Minimum direct gap of PbSe (rock salt) as a function of biaxial strain in the (110) plane

Question: at which biaxial strain in the (110) plane does the minimum direct gap of PbSe (rock salt) reach 1.001 eV, within 0.009 eV? Calculations with HSE12 in the unnamed code answer it. The calculations can be done at -2.4, -1.2, 0, +1.2 and +2.4 % and at no other setting.

First run: 0 %, giving 0.930 eV. A second run is needed to find the direction, since the value is too low. At -2.4 % it gives 0.749 eV. By a linear estimate the target lies near +0.9 %. The nearest setting available is +1.2 %. Result: 0.976 eV. Right direction, too short a step. So +2.4 % is next. Result: 0.999 eV. That meets the tolerance, and the search stops after four runs.